## Screening crystals of space group Cm that contain sulfur by density

Which of 11 crystals of space group Cm that contain sulfur has a density of 5.69 g/cm³, within 0.09 g/cm³? We calculate the density with r2SCAN in VASP, one candidate at a time. The table gives the known mean atomic mass of each candidate.

```
candidate	mean atomic mass (u)
In2Ge2Te4S	101.9
Zn2Pb3Se2S3	100.6
MgZnCd2S4	55.3
Cu2HgSnSe3S	89.4
Cd7Te5SeS	109.7
Mg5TeSe2S2	47.1
ZnCd2Hg3Te3S3	114.2
Ge5Te4S	90.6
Hf2Sn2TeS7	78.9
Cs2Y2Hg2Se3S3	98.2
Zn3SeS2	56.5
```

For crystals of space group Cm that contain sulfur, earlier results link a higher mean atomic mass to a higher density in most cases. The search uses this to pick candidates.

We start with ZnCd2Hg3Te3S3. Its density comes out as 6.46 g/cm³. The value is too high. Next comes Ge5Te4S, with a lower mean atomic mass of 90.6 u, and it gives 5.64 g/cm³. This is the crystal sought. The search takes two runs in all.